Tuning HfO2 (P2_1/c) to a target density by way of the pressure

This search looks for the pressure that brings the density of HfO2 (P2_1/c) to 10.240 g/cm³, within 0.030 g/cm³, using PBE in SIESTA. Calculations are available at 0, 2.5, 5 and 7.5 GPa and at no other settings.

The first run, at 2.5 GPa, gives 10.013 g/cm³. Current result too low, and pressure raises the density, so the search moves to 5 GPa. Result: 10.164 g/cm³. Right direction, but too short a step. Going further, to 7.5 GPa, gives 10.336 g/cm³. No setting meets the target of 10.240 g/cm³. The results of 5 GPa and 7.5 GPa, neighbouring settings, lie on either side of it, but neither is within the tolerance. Closest is 5 GPa, with 10.164 g/cm³. A straight line between the two results reaches 10.240 g/cm³ at about 6.1 GPa.

All runs above, in order of execution:

```
pressure (GPa)  density (g/cm³)
2.5                      10.013
5                        10.164
7.5                      10.336
```